Calculations with r2SCAN+D3(BJ) in GPAW are used to find which of 10 crystals of space group P4/mmm has an effective electron mass of 0.182 mₑ. Candidates are taken one by one, and a deviation of up to 0.020 mₑ is accepted. Earlier calculations give the band gap for each candidate, as listed below.

| candidate | band gap (eV) |
|---|---|
| K2CaH2Br2 | 4.02 |
| CsPbI2Br | 1.62 |
| CsSnI2Br | 0.36 |
| Na4SrTe2F2 | 0.90 |
| CsGeI2Br | 0.49 |
| K2CdI2F2 | 3.09 |
| Cs2CdCl2F2 | 4.09 |
| Na4SeS | 2.89 |
| NaAgCl2 | 1.90 |
| K2CdBr2F2 | 3.60 |

In crystals of space group P4/mmm, as earlier results show, the effective electron mass mostly rises with the band gap: a larger band gap goes with a larger effective electron mass. This guides the search.

First comes CsSnI2Br, with an effective electron mass of 0.073 mₑ. That is too low, so the next candidate has a larger band gap: CsPbI2Br, with 1.62 eV. It gives 0.176 mₑ. That settles it: this is the crystal that was looked for.